## Biaxial strain in its plane and the mean nearest-neighbour distance of HfMoS4 (single layer)

Calculations with PBEsol in SIESTA show at which biaxial strain in its plane the mean nearest-neighbour distance of HfMoS4 (single layer) comes to 2.4447 Å, within 0.0008 Å. The available settings are 0, +0.75, +1.5 and +2.25 %. No others can be used.

A first run at +1.5 % gives 2.4547 Å. A value that is too high calls for a change of setting. Since stretching a crystal usually moves its atoms apart, the change went toward +0.75 %. This gave 2.4495 Å. The last two runs define a straight line. It meets the target near +0.06 %. The nearest setting we can use is 0 %, which gives 2.4444 Å. This meets the target of 2.4447 Å within the tolerance. The search ends after three runs.

The runs are collected below in the order in which they were done.

\begin{tabular}{lr}
\hline
strain (\%) & mean nearest-neighbour distance (Å) \\
\hline
1.5 & 2.4547 \\
0.75 & 2.4495 \\
0 & 2.4444 \\
\hline
\end{tabular}